Finding a crystal with a chosen minimum direct gap among crystals that contain molybdenum

Using HSE06 in VASP, we calculate the minimum direct gap of 11 crystals that contain molybdenum, one at a time, until we find one at 1.46 eV within 0.04 eV. The atomic positions and cell shapes were relaxed in advance, using r2SCAN+D3(BJ).

Here is the mean atomic mass of each candidate, known before the search begins.

| candidate | structure | mean atomic mass (u) |
|---|---|---|
| VReMo2S8 | Imm2 | 57.1 |
| W3MoS8 | Imm2 | 75.3 |
| WMoTeSe3 | C2/m | 107.4 |
| MoSeS | R3m | 69.0 |
| WMoSe3S | P2_1/m | 91.5 |
| WMoTe2Se2 | P-6m2 | 115.5 |
| W2Mo2Se3S5 | P3m1 | 79.7 |
| MoSeS | Pm | 69.0 |
| WMo3Te2S6 | Imm2 | 76.6 |
| Mo2Se3S | Pmn2_1 | 76.8 |
| MoTeSe | Pnma | 100.8 |

We can use what earlier results tell us about crystals that contain molybdenum. In these, the ones with a higher mean atomic mass mostly have a smaller minimum direct gap, and this steers the search.

1. Starting with MoSeS (R3m), we find a minimum direct gap of 2.03 eV.
2. Too high. The next candidate should have a higher mean atomic mass, so we pick MoTeSe, with 100.8 u, and get 1.47 eV.

With that, this crystal meets the target of 1.46 eV, and no further candidates need checking.